Using PBEsol in VASP 6.6.1, we look for the share of Sb replaced by Se at which GaInSb2 (P3m1) has a lattice parameter a of 4.4673 Å, give or take 0.0030 Å. The settings we can compute are limited to 0, 5.56, 12.5 and 25 %.

The first run, at 25 %, gives 4.5037 Å. A first run at the outermost setting gave a value that was too high. The only way to go from there is toward the other end, so we tried 5.56 % next and got 4.4605 Å.

The runs at 5.56 % and 25 % fall on either side of the target, so we go to 12.5 % in between and obtain 4.4689 Å. That falls within the tolerance, which finishes the search after three runs.